For NbRu (P4/mmm), we look for the pressure at which the mean nearest-neighbour distance comes to 2.755 Å, within 0.004 Å. Each run is a calculation with PET-OMat-S in UPET 0.3.1. Calculations are available only at the following settings: 0, 5, 10, 15 and 20 GPa.

A first run at 10 GPa yields 2.726 Å. The value so far is too low. Since pressure usually brings the atoms closer together, the next setting should lie on the side this indicates, so we try 0 GPa. It gives 2.763 Å. The target lies between the results at 0 GPa and 10 GPa, so the next run is at 5 GPa, between the two. It gives 2.744 Å. The results for 0 GPa and 5 GPa enclose the target of 2.755 Å. These two settings are neighbours, so there is nothing in between to try, and neither result lies within the tolerance. The closest result is the one for 0 GPa, namely 2.763 Å. On a straight line between the two, the target corresponds to roughly 2.1 GPa.